### Finding a crystal with the right maximum gap near the Fermi level among point defects in crystals that contain germanium

Let's find a crystal among 13 point defects in crystals that contain germanium whose maximum gap near the Fermi level is 1.241 eV, within 0.100 eV. We run the unnamed code with r2SCAN+rVV10 on one candidate at a time. Each candidate's distance to the site's neighbours is already known from earlier calculations, and the table collects them:

```
candidate,crystal structure,defect,mean distance to neighbours (Å)
PdGeS3,C2/m,25% Pt,2.33
GeSb4Te7,P-3m1,"Si-doped, cell of 48 atoms",2.97
GeSb2Te4,R3m,"Lu-doped, cell of 28 atoms",3.01
Al6Ge5,R-3c,"P-doped, cell of 66 atoms",2.57
Ge4TeSeS2,Pm,"Bi-doped, cell of 32 atoms",2.79
BaGeB2O6,R-3,"P-doped, cell of 40 atoms",1.88
GeSe,Pnma,"O-doped, cell of 32 atoms",1.99
Mg2GeO4,spinel,"Cd-doped, cell of 56 atoms",2.22
In4SiGe3O14,R-3m,"Sn-doped, cell of 44 atoms",2.04
GeAs2Te4,R-3m,"Cl-doped, cell of 28 atoms",3.01
CaTiGeO5,C2/c,"Ga-doped, cell of 32 atoms",1.83
La2MgGeO6,R-3,"Sb-doped, cell of 70 atoms",2.07
Ge3N4,P6_3/m,"Se-doped, cell of 42 atoms",1.98
```

For point defects in crystals that contain germanium, earlier results suggest that a larger distance to the site's neighbours mostly goes with a smaller maximum gap near the Fermi level. That tells us which candidate to try.

First up is P-doped Al6Ge5, with a maximum gap near the Fermi level of 0.560 eV.

This is below the target. The next crystal is PdGeS3 with 25% Pt, whose distance to the site's neighbours of 2.33 Å is smaller. It gives 1.310 eV.

That settles it: this is the crystal we were looking for, found after two runs.